We look among 11 crystals of the CsCl type for one with a density of 10.92 g/cm³, to within 0.30 g/cm³. Each candidate is calculated separately with HSE06 in VASP 6.6.1. The mean atomic mass is already known for every candidate and is listed below.

```
candidate  mean atomic mass (u)
HfN                       96.25
NaH                       12.00
CuI                       95.22
TiSe                      63.42
MgB                       17.56
MnO                       35.47
CdSe                      95.69
SnTe                     123.16
HfGe                     125.56
SnO                       67.35
AgCl                      71.66
```

Earlier results for crystals of the CsCl type show that those with a higher mean atomic mass mostly have a higher density. We use this to guide the choice of the next candidate.

Starting with CdSe, we obtain 7.21 g/cm³. The result falls short, so we pick HfGe, with a higher mean atomic mass of 125.56 u. Its result is 11.10 g/cm³. This crystal meets the target of 10.92 g/cm³ within the tolerance, so it is the one we were looking for, found after two runs.